Calculations with PBE in VASP are used to find out at which share of Ni replaced by Pt the density of LaNi5 (P6/mmm) equals 10.0 g/cm³, within 0.4 g/cm³. Only the following settings are available for runs: 0, 20, 60, 80 and 100 %.

Starting at 60 %, we find 13.5 g/cm³. The value is above the target. With only one run we do not yet know the direction, so we try 100 % and obtain 16.2 g/cm³. Drawing a straight line through the last two results, we expect the target near 8 %. We run at 0 %, the closest setting available, and obtain 8.3 g/cm³. From a straight line through the last two points we estimate 22 %. The closest setting available is 20 %, giving 10.3 g/cm³. We have reached the target of 10.0 g/cm³ within the tolerance, which ends the search.